This report tracks a search among 10 crystals of space group P4/nmm for a Young's modulus of 112.49 GPa within 3.00 GPa, using PET-MAD-S 1.6 in UPET, one candidate per run. Earlier calculations give the following volume per atom for the candidates:

| candidate | volume per atom (Å³) |
|---|---|
| HfSiS | 16.561 |
| ZrAg | 20.117 |
| TaNb | 18.205 |
| CsRbNaScF6 | 16.386 |
| CaIF | 24.153 |
| SrCdSbF | 23.665 |
| MgAgP | 17.634 |
| CaCdPF | 18.525 |
| CsRbSCl6 | 28.838 |
| NaCdSi | 23.114 |

The choice is guided by earlier results for crystals of space group P4/nmm: there, a larger volume per atom mostly means a lower Young's modulus.

We start with SrCdSbF. Its Young's modulus comes out as 61.60 GPa.

Below target. The next candidate, ZrAg, has a smaller volume per atom of 20.117 Å³ and gives 111.56 GPa.

That matches the target of 112.49 GPa, so this crystal is the one sought. The search ends after two runs.